Goal: among 9 crystals that contain copper, a crystal with a shear modulus of 51.64 GPa (within 1.00 GPa). Each candidate was run singly with EAM in LAMMPS. The table below records the volume per atom of the candidates, taken from earlier calculations.

```
candidate,structure,volume per atom (Å³)
Cu7Pd,Pmm2,12.397
NiCu7Ag2Pt2,Pmm2,12.895
CoCu5Ag2,P3m1,13.415
CoCu2Pt,Pmmm,11.895
Co2Ni2CuPd3,Pmm2,12.739
Al4Cu,R-3m,15.749
AlCuPt2,I-4m2,13.966
FeNi2Cu,P2/m,11.316
CoNiCu2,P2/m,11.514
```

Previous results for crystals that contain copper had shown that the shear modulus was mostly lower where the volume per atom was larger. This was used to pick candidates. The search began with Cu7Pd. Result: 33.92 GPa. Since the value was too low, the next candidate needed a smaller volume per atom. FeNi2Cu, at 11.316 Å³, was run and gave 64.57 GPa. The last two results, joined by a straight line, placed the target near a volume per atom of 11.772 Å³. The nearest candidate left, CoCu2Pt at 11.895 Å³, was run next and gave 52.09 GPa. The value fell within the tolerance, so the search ended with this crystal.